For BeSe (zinc blende), the volume per atom depends on the biaxial strain in the (001) plane. Runs with PBEsol in Quantum ESPRESSO find the biaxial strain in the (001) plane that gives 16.501 Å³, within 0.020 Å³. The choice of setting is limited to -2.25, -1.5, -0.75 and 0 %.

At 0 %, the first run gives 16.811 Å³. The value is too high. We know that stretching a crystal usually gives it more volume. So we move to -0.75 %. The result is 16.662 Å³.

Drawing a straight line through the last two results points to about -1.56 %. The next run is at -1.5 %, the nearest possible. It gives 16.510 Å³. This lies within the tolerance. The search is complete after three runs.

The table lists all runs in the order in which they were made.

```
strain (%)  volume per atom (Å³)
0                         16.811
-0.75                     16.662
-1.5                      16.510
```